Strain along [010] under uniaxial stress required for a given minimum direct gap of WMoTe2Se2 (Cm)

This section determines, by rev-vdW-DF2 calculations in Quantum ESPRESSO 7.5, the strain along [010] under uniaxial stress that brings the minimum direct gap of WMoTe2Se2 (Cm) to 0.959 eV within 0.005 eV. The set of permitted settings is restricted to -2.4, -1.2, 0, +1.2 and +2.4 %.

Run 1: at -1.2 %, result 0.925 eV. The value falls short of the target, and the direction of the dependence is not yet known. A second run at 0 % gives 0.949 eV. Right direction, insufficient step. Next run at +1.2 %: 0.972 eV. No available setting meets the tolerance. The target 0.959 eV lies between the results for 0 % and +1.2 %, which are neighbouring settings, but neither result is close enough. The closer of the two is 0 %, with 0.949 eV. Linear interpolation between the two results reaches the target at about +0.5 %.